# Finding the biaxial strain in the (10-10) plane that gives MgZn8CdSe10 (P3m1) a chosen minimum direct gap

I tried to determine the biaxial strain in the (10-10) plane at which MgZn8CdSe10 (P3m1) reaches a minimum direct gap of 1.21 eV, allowing a deviation of 0.02 eV. All runs were done with r2SCAN in VASP 6.6.1. My calculations are limited to the settings -1.5, 0, +1.5 and +3 %.

I started at 0 % and got 1.54 eV.
The first result was too high. To see which direction would bring it down, I also calculated at +1.5 % and got 1.38 eV.
A straight line through the last two runs reaches the target at about +3.1 %. The nearest setting I could use was +3 %, and it gave 1.21 eV.
Since this lies within the tolerance, I took it as the final result and stopped.